Our target is a band gap of 0.746 eV for HfS2 (CdI2 type), with a tolerance of 0.010 eV. The quantity to vary is the share of Hf replaced by Zr. Calculations are done with LDA in Quantum ESPRESSO 7.5. All crystal structures had been optimized with r2SCAN+D3(BJ) before the calculations. Only the settings 0, 33.3, 66.7 and 100 % are available for the calculations.

We begin at 0 %. The result is 0.939 eV. The first setting lies at the end of the range. Its value is too high. So the search continues on the one side that is left, with 66.7 %. This gives 0.792 eV. From the last two points, a straight line predicts the target at roughly 88 %. We choose 100 %, which is closest. The result is 0.743 eV. That is close enough to 0.746 eV. No further run is needed.